# Searching over the biaxial strain in the (0001) plane for a target minimum direct gap in Na2Be3S4 (P-6m2)

We look for the biaxial strain in the (0001) plane that brings the minimum direct gap of Na2Be3S4 (P-6m2) to 2.782 eV, with a tolerance of 0.007 eV, using rSCAN calculations in GPAW. The geometries come from an earlier relaxation with PBEsol. Calculations are possible at -1.2, 0, +1.2 and +2.4 %, but not at any setting in between.

We start at +2.4 %, which gives 2.866 eV.

At the extreme setting the value is too high. With no setting further out to try, the search has to continue on the opposite side, and +1.2 % is the next candidate. Its result is 2.827 eV.

A linear estimate from the last two runs puts the target at about -0.2 %. The nearest setting we can use is 0 %, giving 2.781 eV.

This result is close enough to the target, so no further runs are needed.

All of the runs mentioned in this section are set out in the table below, in order of when they were carried out.

```
strain (%),minimum direct gap (eV)
2.4,2.866
1.2,2.827
0,2.781
```